## Targeting a given band gap within crystals of space group Fm-3m that contain nitrogen

Calculations with PBE in Quantum ESPRESSO were performed for one candidate at a time, to identify which of 13 crystals of space group Fm-3m that contain nitrogen has a band gap of 0.37 eV within 0.03 eV.

The table below lists the formation energy of each candidate as known from earlier calculations.

| candidate | formation energy (eV/atom) |
|---|---|
| La6AlInN2 | −0.818 |
| Ca6BiSbN2 | −1.071 |
| Cr6Cu2CN | 0.067 |
| Ca6Sb2AsN | −1.026 |
| Sr6BiSbN2 | −0.907 |
| Sr6BiPN2 | −0.830 |
| Mn6NiIrN2 | −0.160 |
| YSc6AlN8 | −1.740 |
| Fe8CN | 0.024 |
| Mn6FeIrN2 | −0.145 |
| Sr6BiAsN2 | −0.875 |
| Mn6CoIrN2 | −0.132 |
| Li6Br3N | −1.104 |

Earlier results for crystals of space group Fm-3m that contain nitrogen show that those with a higher formation energy mostly have a smaller band gap. This trend guided the choice of candidates.

For Cr6Cu2CN, the first candidate, the calculated band gap is 0.00 eV.

This is below the target, so a crystal with a lower formation energy was chosen next: Mn6NiIrN2, whose formation energy is −0.160 eV/atom. It gives 0.00 eV.

The result is too low. The next candidate, La6AlInN2, has a lower formation energy (−0.818 eV/atom) and gives 0.00 eV.

To raise the result, a candidate with a lower formation energy was selected: Li6Br3N, with −1.104 eV/atom. It gives 2.22 eV.

Connecting the last two results by a straight line gives a formation energy of about −0.866 eV/atom for the target. The next candidate, Sr6BiAsN2 (−0.875 eV/atom), gives 0.39 eV.

The result matches the target of 0.37 eV within the tolerance, so this is the crystal sought.